Which pressure gives NaInSe2 (R-3m) the wanted elastic constant C12

Target: an elastic constant C12 of 38.22 GPa, within 1.00 GPa, for NaInSe2 (R-3m). Setting varied: pressure. Method: PBEsol in Quantum ESPRESSO. The accessible settings are limited to 0, 1, 2 and 4 GPa.

At 1 GPa, the first run yields 32.91 GPa. Below the target, and with one run the way to go is unclear. The run at 2 GPa gives 35.99 GPa. That moved toward the target but fell short, so the search continues to 4 GPa, which gives 41.96 GPa. Between 2 GPa and 4 GPa the result crosses 38.22 GPa, yet neither setting falls within tolerance. The nearer of the two is 2 GPa, giving 35.99 GPa. Interpolating linearly between them gives about 2.7 GPa for the target.